We want to find the strain along [001] under uniaxial stress at which Ba2LaTlCu2O7 (Pmm2) has a volume per atom of 14.97 Å³, give or take 0.01 Å³. To find it, we run r2SCAN calculations in VASP. The available settings are limited to -0.5, 0, +0.5 and +1 %.

Starting at +1 %, the result is 15.00 Å³. Our current value is too high, and stretching a crystal usually gives it more volume. The search therefore moves to 0 %, which gives 14.94 Å³. A linear estimate from the last two runs points to about +0.50 %. The nearest setting we can use is +0.5 %, and it gives 14.97 Å³. This is close enough to the target, and no further runs are needed.